For BaPbNCl (Pmm2), we seek the pressure that brings the volume per atom to 26.509 Å³, allowing a deviation of 0.200 Å³. The values come from CP2K 2026.2 calculations with PBEsol. Calculations are available at 0, 1.5, 3, 4.5 and 6 GPa and at no other settings.

A first calculation is made at 0 GPa and returns 27.679 Å³. So far the result is too high. It is known that pressure lowers the volume per atom, and this points the search toward 3 GPa. The value there is 25.622 Å³. The linear estimate from the last two runs is about 1.7 GPa, and the nearest available setting, 1.5 GPa, yields 26.538 Å³. With this result inside the tolerance, the search stops here, having taken three runs.

The complete sequence of runs, as carried out, is summarised in the following table.

| pressure (GPa) | volume per atom (Å³) |
|---|---|
| 0 | 27.679 |
| 3 | 25.622 |
| 1.5 | 26.538 |